Calculations with PET-OMat-S in UPET are used to locate the strain along [001] under uniaxial stress at which FeCo (Cmmm) has a transverse strain of -0.16 %, within 0.03 %. Calculations are available only at -1, -0.5, +0.5 and +1 %.

At -1 %, the starting point, the value is 0.33 %. It is known that a crystal that is stretched in one direction usually shrinks across it. Given a result that is too high, the search continued with +0.5 %, which gave -0.14 %. This meets the target -0.16 % within the tolerance, and no further run is needed.